The aim here is to identify, among 9 films that contain strontium, a crystal whose ionisation energy equals 3.38 eV within 0.09 eV. Candidates are calculated one after another with r2SCAN in VASP 6.6.1.

The band gap of each candidate is known from earlier calculations and is listed below.

```
candidate        crystal structure                     film  band gap (eV)
KSrCO3F(11-20)               P-6m2                    7.8 Å            4.2
SrSnTe2(001)                     –  13 Å, Sn at the surface            1.0
SrPbTe2(110)                     –   9 Å, Pb at the surface            1.1
SrTe(110)                rock salt                   11.9 Å            1.8
SrWO4(001)                  I4_1/a                    5.9 Å            4.9
SrHfO3(001)                   Pnma                    5.7 Å            3.7
SrGeTeO6(11-20)               P312                    5.1 Å            2.6
SrZn2N2(11-20)               P-3m1                    7.1 Å            0.6
SrGaSiH(11-20)                P3m1                    8.4 Å            0.7
```

The choice is guided by a trend in earlier results for films that contain strontium: those with a larger band gap mostly show a higher ionisation energy. The first calculation, for SrGeTeO6(11-20), gives an ionisation energy of 6.24 eV. The result lies above the target. A candidate with a smaller band gap is therefore selected, namely SrZn2N2(11-20), at 0.6 eV, and its calculation yields 3.44 eV. This crystal is therefore the one sought, and the search ends.